Searching among crystals of three elements for a prescribed minimum direct gap

Among 11 crystals of three elements, we look for one whose minimum direct gap comes to 0.47 eV within 0.10 eV, calculating the minimum direct gap with PBE in CP2K for one candidate after another.

The formation energy of each candidate is already known from earlier calculations and is listed in the following table.

| candidate | structure | formation energy (eV/atom) |
|---|---|---|
| LiNbSe3 | R3c | -0.75 |
| HfTiO4 | I4_1md | -3.29 |
| ZnGeN2 | R-3m | 0.25 |
| GaAlSb2 | P-4m2 | -0.16 |
| Ga2PbO4 | Cc | -1.60 |
| Zr3HfSe8 | P1 | -1.26 |
| ZnIn2O4 | R3m | -1.42 |
| HfGeO4 | P2_1/c | -2.48 |
| SrZrN2 | R-3m | -1.37 |
| BaZrO3 | P6_3/mmc | -2.94 |
| Ta3VO10 | Amm2 | -2.70 |

Earlier results for crystals of three elements show that those with a higher formation energy mostly have a smaller minimum direct gap. This guides the choice among the candidates. The search starts with SrZrN2, and the result is 0.73 eV. Being too high, this points towards a higher formation energy. The candidate Zr3HfSe8, with a formation energy of -1.26 eV/atom, gives 0.77 eV. With Zr3HfSe8 the result moves away from the target rather than towards it. The formation energy is thus not all that matters, though it still guides the further search. Being too high, this points towards a higher formation energy. The candidate LiNbSe3, with a formation energy of -0.75 eV/atom, gives 0.52 eV. This meets the target 0.47 eV within the tolerance, and the search among the crystals concludes after three runs.